## Identification of a crystal with a target formation energy among crystals that contain gallium

Among 12 crystals that contain gallium, one is to be found whose formation energy equals -0.82 eV/atom within a tolerance of 0.06 eV/atom. The candidates are calculated one after another, with PBEsol in Quantum ESPRESSO.

Earlier calculations give the volume per atom of the candidates, which is tabulated below.

| candidate | structure | volume per atom (Å³) |
|---|---|---|
| Ga3AlN4 | P3m1 | 11.2 |
| Ga2InAs3 | Cmc2_1 | 24.4 |
| Ga2PN | P-3m1 | 12.9 |
| Sc3AlGaN5 | Cm | 10.3 |
| GaTlAsP | Ima2 | 24.8 |
| GaIn4As4P | I-4m2 | 26.5 |
| AlGa3P4 | P-43m | 20.1 |
| GaInSbN | Pmm2 | 20.7 |
| Al2Ga | CdI2 type | 16.5 |
| Y2ScGaN4 | P-42m | 15.2 |
| MgAlGaO4 | Imma | 10.0 |
| GaHgO2 | P6_3/mmc | 13.0 |

Earlier results for crystals that contain gallium show a tendency for a larger volume per atom to go with a higher formation energy, and this tendency guides the search. The first candidate is Ga2PN, and its formation energy is found to be 0.21 eV/atom. The value lies above the target. A candidate with a smaller volume per atom is therefore needed, and MgAlGaO4, with 10.0 Å³, is calculated, giving -2.63 eV/atom. A straight-line estimate gives a volume per atom of approximately 11.8 Å³ for the target. Of the candidates left, Ga3AlN4 lies nearest, at 11.2 Å³, and a value of -0.83 eV/atom is found. This crystal meets the target within the tolerance, and no further candidates are examined after three runs.